To find which of 11 crystals of three elements has a maximum zone-centre phonon frequency without LO shift of 329.9 cm⁻¹, within 10.0 cm⁻¹, we run PBEsol calculations in VASP 6.6.1 on one candidate at a time. This table lists the known mean atomic mass of each candidate.

```
candidate  structure  mean atomic mass (u)
TlPI4           Cmmm                   124
LuYO3          P-3m1                    62
Nb2WMo          Cmmm                   116
HgPtS2          P3m1                   115
TlCuO           Cmme                    95
TaNbRu2       P4/mmm                   119
ZrWTe8          P422                   130
Mg2TeS           R3m                    52
Li2AlTl      Heusler                    61
VCoGe       P6_3/mmc                    61
PbZrO3          Amm2                    69
```

We can use a trend from earlier results: in crystals of three elements, a higher mean atomic mass usually comes with a lower maximum zone-centre phonon frequency without LO shift.

Candidate one is LuYO3, and its maximum zone-centre phonon frequency without LO shift is 557.7 cm⁻¹. To come down, we choose TlCuO, whose mean atomic mass is higher, at 95 u. Its result is 760.8 cm⁻¹. Against the rule of thumb, TlCuO took us away from the target. The mean atomic mass alone does not decide the result, so the search goes on. Since the value is too high, the next candidate has a higher mean atomic mass: ZrWTe8 with 130 u, giving 207.8 cm⁻¹. Fitting a straight line to the last two points suggests a mean atomic mass of about 122 u. The candidate closest to that is TlPI4 (124 u): 255.9 cm⁻¹. Draw a straight line through the last two results: it reaches the target at a mean atomic mass of about 115 u. Among those left, HgPtS2 with 115 u is nearest. Its result is 332.0 cm⁻¹. This is the crystal we were looking for.